# A search through films that contain aluminium for a wanted ionisation energy

To find the crystal among 12 films that contain aluminium whose ionisation energy is 5.27 eV, within 0.04 eV, the candidates were calculated one by one with VASP 6.6.1 at the r2SCAN level. For the structures, I used geometries that had been relaxed earlier with PBE.

The band gap of each candidate is already known from earlier calculations and is listed in the table below.

| candidate | crystal structure | film | band gap (eV) |
|---|---|---|---|
| AlGaSbAs(11-20) | P3m1 | 8.4 Å | 1.28 |
| InAlN2(11-20) | P3m1 | 10.0 Å | 1.30 |
| AlGa2As3(11-20) | P3m1 | 8.1 Å | 1.39 |
| Al4Ga2Sb3As3(100) | – | 8 Å, Sb at the surface | 0.84 |
| Al4Bi2SbP(11-20) | P3m1 | 6.5 Å | 0.50 |
| Al2InP3(100) | Cmc2_1 | 17.9 Å | 2.02 |
| Li2AlGaO4(010) | C2/m | 7.2 Å | 3.08 |
| Al2SeS(100) | Pmn2_1 | 9.4 Å | 1.31 |
| Al2Ga2InAs5(010) | Cm | 6.2 Å | 0.65 |
| Al2CO(11-20) | P-6m2 | 10.4 Å | 2.77 |
| AlIn2SbAs2(11-20) | P3m1 | 8.7 Å | 1.27 |
| Sc2Al3GaN6(100) | C2/m | 13.6 Å | 1.12 |

Earlier results for films that contain aluminium show that those with a larger band gap mostly also have a higher ionisation energy, and this trend was used to guide the choice of candidates.

Starting with Al2SeS(100), the ionisation energy comes out as 5.38 eV.

Since the result is too high, I chose a crystal with a smaller band gap next, namely Sc2Al3GaN6(100) (1.12 eV), and it gives 3.87 eV.

A straight line through the last two results puts the target at a band gap of about 1.30 eV. Of the remaining candidates, InAlN2(11-20) comes closest with 1.30 eV, and it gives 5.43 eV.

From a linear estimate based on the last two results, the target lies at a band gap of about 1.28 eV. I therefore chose AlGaSbAs(11-20), the nearest remaining candidate with 1.28 eV, which gives 5.25 eV.

As this falls within the allowed deviation from 5.27 eV, this crystal is the one that was sought, and the search stopped here.